We need the pressure that brings the minimum direct gap of AlP (zinc blende) to 3.32 eV, within 0.01 eV. Runs are made with PBE in Elk. Before these calculations, the structures were relaxed with PBEsol. Runs are possible at 0, 0.5, 1 and 1.5 GPa only.

At 0 GPa, the first calculation gives 3.22 eV. Run one was made at an extreme setting and came out too low. That leaves settings on one side only. 0.5 GPa is next, with a result of 3.27 eV. A straight line through the last two runs reaches the target at about 1.00 GPa. The nearest available setting is 1 GPa. It gives 3.32 eV. That meets the target of 3.32 eV within the tolerance. No further runs are needed.

For reference, each run is listed below in sequence.

```
pressure (GPa)	minimum direct gap (eV)
0	3.22
0.5	3.27
1	3.32
```